This search looks for a crystal among 12 crystals that contain sulfur whose minimum direct gap comes to 2.7 eV, to within 0.1 eV. Each is calculated in turn with PBE0 in Quantum ESPRESSO. Before this step, each structure was relaxed with PBEsol.

Mean atomic mass, already available, per candidate:

| candidate | mean atomic mass (u) |
|---|---|
| BaS (rock salt) | 85 |
| BeS (wurtzite) | 21 |
| RbNbS3 (Amm2) | 55 |
| LiS (P6_3/mmc) | 20 |
| CdS (zinc blende) | 72 |
| MgCdHgS3 (P3m1) | 72 |
| MgS (rock salt) | 28 |
| MgBeHgS3 (P3m1) | 55 |
| SrS (rock salt) | 60 |
| MgZnHgS3 (P3m1) | 64 |
| BPS4 (I-4) | 28 |
| CaS (rock salt) | 36 |

Among crystals that contain sulfur, earlier results link a higher mean atomic mass to a smaller minimum direct gap in most cases. The search uses this to pick the next candidate.

1. Starting point MgS, result 5.7 eV.
2. This is too high, so a crystal with a higher mean atomic mass comes next: CdS, whose mean atomic mass is 72 u. It gives 2.7 eV.

2.7 eV for CdS is within tolerance. Two runs in all.